Al3GaIn2P2N4 (P1): setting the minimum direct gap with the biaxial strain in the (001) plane

Using PBEsol in GPAW, we look for the biaxial strain in the (001) plane that brings the minimum direct gap of Al3GaIn2P2N4 (P1) to 1.067 eV, with a tolerance of 0.030 eV. The structures used here come from an earlier relaxation with PBE. The available settings are limited to 0, +1.2, +2.4 and +3.6 %.

Starting at +1.2 %, the result is 1.232 eV. Too high so far. To see which way the value moves, we make a second run at 0 %, which gives 1.406 eV. A linear estimate from the last two runs points to about +2.3 %. The nearest setting we can use is +2.4 %, and it gives 1.049 eV. The result falls within the tolerance, so the search is finished after three runs.

Here is a summary of all the runs above, kept in the order in which they were carried out.

| strain (%) | minimum direct gap (eV) |
|---|---|
| 1.2 | 1.232 |
| 0 | 1.406 |
| 2.4 | 1.049 |